The question is which of 12 crystals that contain boron has a volume per atom of 11.86 Å³, within 0.40 Å³. I calculate the volume per atom with r2SCAN+D3(BJ)-ATM in the unnamed plane-wave code, one candidate at a time. Known values of the mean atomic mass for all candidates:

```
candidate	mean atomic mass (u)
ScBN2 (R-3m)	20.9
GaBPN (P3m1)	31.4
AlB3N4 (Imm2)	14.4
BP (R-3m)	20.9
SrB2 (P6/mmm)	36.4
Sc3Al3GaIn4BN12 (P3)	38.5
Al2InBAs4 (R3m)	59.9
BSb (zinc blende)	66.3
Sc3B5N8 (P3m1)	18.8
BN (zinc blende)	12.4
LaDyRu6B3C (P-6m2)	79.4
BAs (zinc blende)	42.9
```

For crystals that contain boron, earlier results link a higher mean atomic mass to a larger volume per atom in most cases. That guided which candidate I took. For BAs, the first candidate, I get 13.56 Å³. Above the target, so next comes GaBPN, whose mean atomic mass is lower at 31.4 u. It gives 11.70 Å³. The result meets the target value 11.86 Å³, so this is the crystal I was looking for.